The biaxial strain in the plane normal to [001] needed for a set shortest interatomic distance of GaP (zinc blende)

Runs with LDA in the unnamed code are to find the biaxial strain in the plane normal to [001] at which the shortest interatomic distance of GaP (zinc blende) is 2.343 Å, within 0.002 Å. The settings are limited to -3, -1, 0, +1 and +2 %.

Beginning at 0 %: 2.335 Å. The result so far is too low, and stretching a crystal usually moves its atoms apart. +2 % is therefore next and gives 2.352 Å.

By a linear estimate the target lies at about +0.9 %. Next run at +1 %, the nearest setting: 2.343 Å. The target of 2.343 Å is met within tolerance, so the search stops here.

The runs are collected in the table below, earliest first.

```
strain (%)	shortest distance (Å)
0	2.335
2	2.352
1	2.343
```